**Search over pressure for a chosen band gap of Mg2AlTlCl8 (Cmmm)**

Calculations with PBEsol in VASP are used to find the pressure at which Mg2AlTlCl8 (Cmmm) has a band gap of 1.834 eV, within 0.006 eV. Only the settings 0, 0.5, 1, 1.5 and 2 GPa are supported for runs.

The search starts at 0 GPa, where the result is 3.277 eV.

With the first run at an end of the range and its value too high, only one direction is left to explore. The workflow continues with 1 GPa: 1.820 eV.

With the target bracketed by 0 GPa and 1 GPa, the search continues at 0.5 GPa, which gives 1.835 eV.

With this result inside the tolerance, the workflow finishes after three runs.

Exactly 1.834 eV would follow at about 0.533 GPa, by interpolation between the runs.